Which of 9 crystals of four elements has a longitudinal speed of sound of 5.187 km/s, within 0.040 km/s? I calculate the longitudinal speed of sound with PET-OMat-S in UPET, one candidate at a time. For each candidate, the volume per atom is available from earlier calculations:

| candidate | structure | volume per atom (Å³) |
|---|---|---|
| CoNi4Pt3Si8 | Pm | 13.360 |
| NaGa2CuTe4 | I-42m | 31.580 |
| Hf2TiRuN4 | Pmmm | 10.807 |
| Co3PtSi3Ge | R3 | 12.200 |
| Ga2FeNi5N2 | I4/mmm | 10.798 |
| AlB5P2N4 | Cm | 10.752 |
| Hf3Co3SiGe2 | P-62m | 14.926 |
| Co2Ni2SiGe | P-6m2 | 11.253 |
| Al4NiPt2Ru | Cmmm | 13.692 |

I chose candidates with this in mind: among crystals of four elements, earlier results show that the longitudinal speed of sound is mostly lower where the volume per atom is larger. Starting with NaGa2CuTe4, I obtain a longitudinal speed of sound of 3.199 km/s. The result is too low. I move to a smaller volume per atom and try Hf3Co3SiGe2 (14.926 Å³), which gives 5.033 km/s. From a straight line through the last two points, the target should lie at a volume per atom of about 13.528 Å³. Among the remaining crystals, Al4NiPt2Ru at 13.692 Å³ is closest. It gives 5.180 km/s. It matches the target of 5.187 km/s, so the search ends with this crystal.